Screening films that contain indium for a target surface energy

The search covered 9 films that contain indium, and the aim was a surface energy of 0.739 J/m², within 0.009 J/m². The surface energy was obtained for each candidate in turn with PET-MAD-S 1.6 in UPET.

The table below lists the mean nearest-neighbour distance of the candidates, taken from earlier calculations.

| candidate | crystal structure | film | mean nearest-neighbour distance (Å) |
|---|---|---|---|
| Al2Ga2InAs5(010) | Cm | 4.1 Å | 2.420 |
| In5As3P2(11-20) | R3m | 6.4 Å | 2.573 |
| GaIn4Sb2P3(11-20) | R3m | 8.5 Å | 2.550 |
| In5As2P3(010) | Cm | 8.6 Å | 2.548 |
| Ga2In3As2P3(010) | Imm2 | 6.1 Å | 2.475 |
| Al2In(10-10) | CdI2 type | 8.0 Å | 2.771 |
| Al2In3As2P3(11-20) | R3m | 8.2 Å | 2.443 |
| InAg(11-20) | WC type | 11.1 Å | 2.848 |
| InCuO2(11-20) | R-3m | 8.3 Å | 1.898 |

Earlier results for films that contain indium had shown that those with a larger mean nearest-neighbour distance mostly had a lower surface energy, and this guided the choice.

1. For In5As3P2(11-20), the first candidate, the surface energy was 0.677 J/m².
2. Too low a value led to Ga2In3As2P3(010), whose mean nearest-neighbour distance of 2.475 Å was smaller. The calculation gave 0.742 J/m².

This result met the target of 0.739 J/m² within the tolerance, so the crystal sought had been identified after two runs.